Target: a lattice parameter a of 5.78 Å ± 0.01 Å for Sn (I4_1/amd). The setting varied is pressure, and each run is a PBEsol calculation in Quantum ESPRESSO. The available settings are limited to 0, 1, 2 and 3 GPa.

The first run, at 0 GPa, gives 5.81 Å. The current value is too high, and pressure usually shortens the lattice parameters. The search therefore continued with 2 GPa, which produced 5.75 Å.

From a linear estimate the target should lie at roughly 1.0 GPa. The run is made at 1 GPa, the closest available setting, and returns 5.78 Å. The result falls within the tolerance, which completes the search.